**Dependence of the volume per atom of WMoSe2S2 (P3m1) on biaxial strain in the (0001) plane**

The question addressed here is at which biaxial strain in the (0001) plane the volume per atom of WMoSe2S2 (P3m1) reaches 18.48 Å³, within 0.03 Å³. It is answered by PBE+D3(BJ) calculations in VASP. Only the settings -1, -0.5, 0, +0.5 and +1 % are accessible to the calculations.

Starting at -1 %, the calculation returns 18.19 Å³. The current value is too low. It is known that stretching a crystal usually gives it more volume. The search therefore moves to 0 %, which yields 18.49 Å³. Since this is within the tolerance, the search terminates here, having required two runs. Interpolation between the runs places the setting for exactly 18.48 Å³ at about -0.033 %.